Here's a search through 8 crystals that contain phosphorus for a bulk modulus of 44.7 GPa (tolerance 4.0 GPa). Each bulk modulus is a HISS calculation in the unnamed plane-wave code, done one candidate at a time.

These are the volume per atom values from earlier calculations, one per candidate:

| candidate | structure | volume per atom (Å³) |
|---|---|---|
| Zn3In3As2PTe3 | Cm | 27.72 |
| Sr2NiCuP2 | P-6m2 | 20.18 |
| Ag3P | ReO3 type | 27.75 |
| Al3BAs2P2 | Fmm2 | 18.89 |
| B4AsP3 | Cm | 11.93 |
| Na3P | ReO3 type | 41.14 |
| Zn3In3AsP2Te3 | Cm | 27.22 |
| AlB3As2P2 | Fmm2 | 14.47 |

The earlier results for crystals that contain phosphorus point to a trend: a larger volume per atom mostly goes along with a lower bulk modulus. That's what guides the choice here.

1. B4AsP3 comes first, at 175.4 GPa.
2. That's above the target. Next is Na3P, whose volume per atom is larger at 41.14 Å³, and it gives 14.7 GPa.
3. That's below the target. Next is Ag3P, whose volume per atom is smaller at 27.75 Å³, and it gives 46.3 GPa.

It's within the tolerance, so this is the one. Total: three runs.